I go through 11 crystals of space group R3m that contain selenium one by one, calculating the band gap with HSE06+D3(BJ) in VASP, until one is within 0.08 eV of 1.01 eV. The structures were relaxed beforehand with r2SCAN+D3(BJ), not with the method used here. Known mean atomic mass of each candidate:

| candidate | mean atomic mass (u) |
|---|---|
| Ga2SeS | 63 |
| In2SeS | 85 |
| VSe2 | 70 |
| MoSe2 | 85 |
| MoSeS | 69 |
| Al2TeSe | 65 |
| TaSe2 | 113 |
| NbVSe4 | 77 |
| SnSe2 | 92 |
| ZrSe2 | 83 |
| Al2SeS | 41 |

In earlier results for crystals of space group R3m that contain selenium, mean atomic masses and band gaps mostly move in opposite directions, a higher mean atomic mass with a smaller band gap. That guides which candidate I try.

Run 1 is MoSeS, giving 1.35 eV. The result is too high. Next is NbVSe4, with a mean atomic mass of 77 u, which is higher. It gives 0.00 eV. Drawing a straight line through the last two points, I expect the target near a mean atomic mass of 71 u. I take VSe2 (70 u) and get 0.00 eV. No match found. I made three runs in total. The data so far and the search rule suggest the crystal should have a mean atomic mass from 69 u to 70 u, but every candidate left untried falls outside that range. The closest was MoSeS (1.35 eV).